# Searching films with (11-20) faces that contain oxygen for a target ionisation energy

Which of 13 films with (11-20) faces that contain oxygen has an ionisation energy of 5.787 eV, within 0.100 eV? We calculate the ionisation energy candidate by candidate with PBE in the unnamed code. The table below lists the mean nearest-neighbour distance of each candidate from earlier calculations.

| candidate | crystal structure | film | mean nearest-neighbour distance (Å) |
|---|---|---|---|
| AlBiO3(11-20) | R3c | 10.8 Å | 1.9399 |
| In2CO(11-20) | R3m | 3.7 Å | 2.1138 |
| RbScO2(11-20) | P6_3/mmc | 4.9 Å | 2.2038 |
| RbLuSO(11-20) | R3m | 7.4 Å | 2.3876 |
| LaAgO2(11-20) | P6_3/mmc | 5.8 Å | 2.1062 |
| Al2O3(11-20) | R-3c | 9.6 Å | 1.8380 |
| ScAlMgO4(11-20) | R3m | 4.9 Å | 1.9075 |
| Zn3GeO4(11-20) | R3m | 5.1 Å | 1.8993 |
| LiNbO3(11-20) | R3c | 7.8 Å | 1.8775 |
| MgBe3O4(11-20) | P3m1 | 4.3 Å | 1.6234 |
| Li2TaSbO6(11-20) | R-3 | 10.4 Å | 1.9377 |
| Y2ScAlO6(11-20) | P-6m2 | 3.5 Å | 1.9586 |
| FeCuSeO(11-20) | P3m1 | 5.2 Å | 2.0231 |

Among films with (11-20) faces that contain oxygen, a larger mean nearest-neighbour distance has mostly gone together with a lower ionisation energy in earlier results, and the search makes use of this.

We begin with RbScO2(11-20) and find 3.004 eV. To raise the result, we pick Al2O3(11-20), whose mean nearest-neighbour distance is smaller at 1.8380 Å. The calculation gives 6.929 eV. Drawing a straight line through the last two results, we expect the target at a mean nearest-neighbour distance of about 1.9444 Å. The nearest candidate left is AlBiO3(11-20) (1.9399 Å), which yields 5.724 eV. With its value inside the tolerance around the target of 5.787 eV, this crystal completes the search after three runs.